On the longitudinal speed of sound of crystals of four elements and the choice of a crystal with a set value

To find which of 10 crystals of four elements reaches a longitudinal speed of sound of 7.333 km/s to within 0.200 km/s, candidates were calculated in turn using MACE-MPA-0 as implemented in MACE 0.3.16. Each candidate's mean atomic mass, which is known in advance, appears in the following table.

```
candidate    structure  mean atomic mass (u)
KLaZr2O6        P4/mmm                    46
Sc2TiFeO6         Amm2                    29
PdPt2IrSi4          Pm                   100
Mn2In8CuAg        P422                   100
MnCdTeSe         I-4m2                    93
BaSrBiSb5       P4/mmm                   130
Sr2HfTiO6         C2/m                    50
NiPt7Si5Ge3         Pm                   111
YTaSi2O8           I-4                    38
HfTi2Ta2N5         R3m                    71
```

The choice was guided by earlier results for crystals of four elements, in which a higher mean atomic mass usually accompanied a lower longitudinal speed of sound.

The search begins with BaSrBiSb5, which gives 2.846 km/s. As the value is below the target, KLaZr2O6 is chosen next for its lower mean atomic mass of 46 u, and it gives 7.196 km/s. This crystal is therefore the one that was sought, and the search ended there.